## A target band gap among crystals of space group I-4

To find a band gap of 3.07 eV within 0.20 eV among 11 crystals of space group I-4, the candidates are calculated one by one with mBJ in VASP 6.6.1. The geometries had been optimized with PBE prior to the calculations reported here. The candidates and their known mean atomic mass are listed in the table below.

| candidate | mean atomic mass (u) |
|---|---|
| Hg2SnSe4 | 119.40 |
| BeSO4 | 17.51 |
| SiGeS4 | 38.16 |
| GaInCu2Se4 | 78.44 |
| Ga2CdTe4 | 108.89 |
| Hf5GeN8 | 76.94 |
| Al2CdTe4 | 96.68 |
| In2CdTe4 | 121.78 |
| Hf2SiGeO8 | 48.81 |
| LaScNb2O8 | 41.47 |
| ZrHfTi2O8 | 41.12 |

Within crystals of space group I-4, earlier results link a higher mean atomic mass to a smaller value of band gap in most cases. The candidates are chosen accordingly. Starting with ZrHfTi2O8, the band gap is found to be 4.11 eV. The result lies above the target. The search therefore moves to Hf2SiGeO8, whose mean atomic mass is higher at 48.81 u, and obtains 6.17 eV. The value for Hf2SiGeO8 departs from the expected trend and moves away from the target. This shows that the mean atomic mass is not the sole influence. The search continues. Because the result is too high, Al2CdTe4 is calculated next. Its mean atomic mass of 96.68 u is higher, and it yields 2.37 eV. The last two results, joined by a straight line, point to a mean atomic mass of about 87.86 u. GaInCu2Se4, with 78.44 u, is the closest remaining candidate and gives 0.54 eV. With GaInCu2Se4, the result moved away from the target. The mean atomic mass is therefore not all that counts, and further candidates are needed. To raise the value, the next candidate is Hf5GeN8, with a lower mean atomic mass of 76.94 u. Its result is 2.88 eV. This crystal fulfils the condition, which concludes the search.